### Finding a crystal with the right isotopically pure lattice thermal conductivity at 300 K among crystals of two elements

The question here is which of 9 crystals of two elements has an isotopically pure lattice thermal conductivity at 300 K of 14.30 W/(m K), within 3.00 W/(m K). We calculate the isotopically pure lattice thermal conductivity at 300 K one candidate at a time with r2SCAN in VASP. Here is the Debye temperature for each candidate, known from earlier calculations:

```
candidate    structure  elastic Debye temperature (K)
SiO2            rutile                         1212.4
ZrO2          P4_2/nmc                          523.2
SiO2            P3_221                          572.9
MgTe          wurtzite                          196.4
Si7Ge             Amm2                          600.0
SnO2          I4_1/amd                          423.7
CdS           wurtzite                          216.9
HgTe       zinc blende                          136.7
SiC             P6_3mc                         1196.0
```

Earlier results give a useful rule for crystals of two elements: where the Debye temperature is higher, the isotopically pure lattice thermal conductivity at 300 K is mostly higher as well. We let this guide the choice.

First up is SiO2 (rutile), with an isotopically pure lattice thermal conductivity at 300 K of 90.42 W/(m K).

The result exceeds the target. The next choice, SiC, has a lower Debye temperature of 1196.0 K and gives 455.33 W/(m K).

With SiC we actually got further from the target, which the rule of thumb didn't predict. Clearly the Debye temperature doesn't decide everything. To lower the result, HgTe is taken next, with a lower Debye temperature of 136.7 K. It gives 1.29 W/(m K).

A straight line through the last two results puts the target at a Debye temperature of about 167.1 K. Of the crystals left, MgTe comes closest with 196.4 K, and it gives 17.12 W/(m K).

So this crystal is the one we wanted, and we are done.